Using the unnamed code at the r2SCAN level, we search for the strain along [0001] under uniaxial stress that brings the volume per atom of NiBi (NiAs type) to 19.203 Å³ within 0.010 Å³. Runs are available at -2, -1, 0, +1 and +2 % and at no intermediate values.

Starting from 0 %, the result is 19.247 Å³. Because stretching a crystal usually gives it more volume, a result that is too high points to -2 % as the next setting. This run gives 19.142 Å³.

Following a straight line through the latest pair of runs points to roughly -0.8 %. The calculation at -1 % returns 19.196 Å³. Agreement with the target of 19.203 Å³ is within the tolerance, which concludes the search after three runs.